There are 10 films that contain zinc to choose from. We want one whose surface energy is 0.17 J/m², within 0.03 J/m², and we calculate one candidate at a time with CHGNet 0.3.0 in the chgnet package.

Before we begin, it helps to see what is known. Earlier calculations give the following mean nearest-neighbour distances for the candidates.

| candidate | crystal structure | film | mean nearest-neighbour distance (Å) |
|---|---|---|---|
| ZnCd3Se2S2(010) | Cm | 8.4 Å | 2.4589 |
| MgZn3O4(010) | Amm2 | 4.0 Å | 1.9433 |
| Zn2CdTe3(11-20) | P3m1 | 4.5 Å | 2.6221 |
| Zn2SeS(11-20) | R3m | 3.9 Å | 2.3112 |
| ZnBeO2(110) | I-42d | 4.5 Å | 1.6553 |
| ZnCdO2(11-20) | R3m | 3.4 Å | 1.9190 |
| Y2ZnNiO6(11-20) | R-3 | 8.1 Å | 1.9745 |
| ZnHgTeSe(11-20) | R3m | 6.6 Å | 2.5664 |
| Zn2BeTeSe2(11-20) | P3m1 | 9.9 Å | 2.3419 |
| Zn2CdS3(100) | I-4m2 | 3.9 Å | 2.2922 |

A trend from earlier results guides the choice. Among films that contain zinc, those whose mean nearest-neighbour distance is larger mostly have a surface energy that is lower.

1. The first candidate is ZnHgTeSe(11-20), which gives 0.08 J/m².
2. That is too low, so next we pick a crystal with a smaller mean nearest-neighbour distance: ZnCd3Se2S2(010), at 2.4589 Å. It gives 0.18 J/m².

The result lies within the tolerance, so we have found the crystal we wanted after two runs.